Among 13 crystals of space group Immm, a crystal with an effective hole mass of 0.38 mₑ, within 0.06 mₑ, was sought. The effective hole mass was calculated for one candidate at a time with r2SCAN in the unnamed code.

The minimum direct gap of each candidate, taken from earlier calculations, is listed below.

```
candidate   minimum direct gap (eV)
Sc4InN5                        1.21
Hf2SiSnO8                      2.75
SrCa2O3                        3.38
HfTiSi2O8                      1.85
Ti2GeSnO8                      2.02
Li9Bi2Sb                       0.96
Sc4AlN5                        1.18
Sc4GaN5                        1.23
NaLiCu2Se2                     1.22
MgPb2TeSe2                     1.66
Zr2HfTiO8                      3.05
Si3GeO8                        4.85
Ti2SiGeO8                      1.62
```

Within crystals of space group Immm, earlier results link a larger minimum direct gap to a larger effective hole mass in most cases. The candidates were chosen on this basis.

First, HfTiSi2O8 was calculated. The result is 1.81 mₑ. This is above the target, so a crystal with a smaller minimum direct gap was chosen next: Li9Bi2Sb, whose minimum direct gap is 0.96 eV. It gives 0.26 mₑ. The linear estimate from the last two results is a minimum direct gap of about 1.03 eV. The closest remaining candidate is Sc4AlN5, with 1.18 eV, and it yields 0.38 mₑ. The result matches the target of 0.38 mₑ within the tolerance, so this is the crystal sought.